Finding the share of Y replaced by Hf at which the density of states near the Fermi level of YB2 (P6/mmm) is 0.269 states/eV per atom, within 0.010 states/eV per atom, took several PBEsol calculations in VASP 6.6.1, which I describe below. I should add that I can only run the calculations at 0, 33.3, 66.7 and 100 % and at nothing in between.

My starting point was 66.7 %, and the result there was 0.172 states/eV per atom.

It was too low, and without a second point I had no idea which way to go, so I ran 0 % as well, giving 0.340 states/eV per atom.

Drawing a straight line through the last two results puts the target at roughly 28 %. The closest setting I could use was 33.3 %, and there the result was 0.266 states/eV per atom.

Since this lies within the tolerance, the search was complete after three runs.